Here the goal is a Fermi velocity of 1.519 ×10⁵ m/s, to within 0.090 ×10⁵ m/s, and the candidates are 8 crystals of space group Pmm2 that contain sulfur. Using LDA in VASP 6.6.1, we calculate them one at a time.

To guide the search, the mean atomic mass of each candidate is listed below:

```
candidate  mean atomic mass (u)
Ru2SbS                     89.0
Ru2SN                      62.1
Ru2PS                      66.3
KTiSeS                     49.5
NaTiSeS                    45.5
RbTiSeS                    61.1
Ti2SeS                     51.7
Ru2AsS                     77.3
```

Earlier results for crystals of space group Pmm2 that contain sulfur offer a useful guide: those with a higher mean atomic mass mostly have a higher Fermi velocity as well.

1. The search begins with Ru2SN, giving 3.482 ×10⁵ m/s.
2. The result is above the target, so we turn to a crystal with a lower mean atomic mass, namely NaTiSeS (45.5 u), which gives 1.533 ×10⁵ m/s.

With this result, the search is over: this is the crystal we wanted, found after two runs.